## On the share of S replaced by Se required for a given band gap of InS (Pnnm)

This problem asks for the share of S replaced by Se that brings the band gap of InS (Pnnm) to 0.74 eV, within 0.03 eV. Each run is a PBEsol calculation in GPAW. Calculations can be carried out only at the following settings: 0, 12.5, 50, 75 and 100 %.

The first run, at 75 %, gives 0.43 eV. As the value falls short of the target and one point gives no direction, a second calculation is carried out at 50 %. It yields 0.61 eV.

Since the last step went the right way but fell short, the next run is at 12.5 %. It yields 0.74 eV. This is within the tolerance, and the search ends here.

For reference, all runs are collected in the following table in the sequence in which they were made.

\begin{tabular}{lr}
\hline
share replaced (\%) & band gap (eV) \\
\hline
75 & 0.43 \\
50 & 0.61 \\
12.5 & 0.74 \\
\hline
\end{tabular}